Pressure as a control on the mean nearest-neighbour distance of ZnSiN2 (R3m)

For ZnSiN2 (R3m), the goal is a mean nearest-neighbour distance of 1.7789 Å within 0.0020 Å, and the pressure that gives it is sought through PBE+D3(BJ) calculations in SIESTA. Only the settings 0, 5, 10 and 15 GPa were available for the runs.

The search begins at 0 GPa, with a result of 1.7852 Å. So far the result is too high, and because pressure usually brings the atoms closer together, the search moves to 10 GPa. There the calculation gives 1.7629 Å. According to a straight line through the two latest runs, the target should be met near 2.8 GPa. The nearest setting, 5 GPa, gives 1.7737 Å. Since the target of 1.7789 Å falls between the results for 0 GPa and 5 GPa, and no setting lies between these two, no run can meet the tolerance. Setting 5 GPa gives the closest value, 1.7737 Å. Interpolating linearly, the target would be reached at about 2.7 GPa.